The aim was to identify the strain along [100] under uniaxial stress at which GaIn7Te4Se4 (Pm) has a uniaxial stress of 0.9 GPa, within 0.1 GPa. To this end, rev-vdW-DF2 calculations were carried out with VASP. Only the settings -2, -1, +1 and +2 % could be sampled in the calculations.

The first calculation, performed at -2 %, yielded -0.9 GPa. The value obtained so far was too low. Since more stretching needs more tensile stress, the search moved to -1 %, which gave -0.5 GPa. From a straight line through the two most recent points, the target is expected at about +2.5 %. The run at +2 %, the nearest available setting, yielded 0.9 GPa. This meets the target: at +2 %, a value of 0.9 GPa is obtained, close to 0.9 GPa, after three runs.

The table below gives all of the preceding runs, arranged in the order of their execution.

```
strain (%)  uniaxial stress (GPa)
-2                           -0.9
-1                           -0.5
2                             0.9
```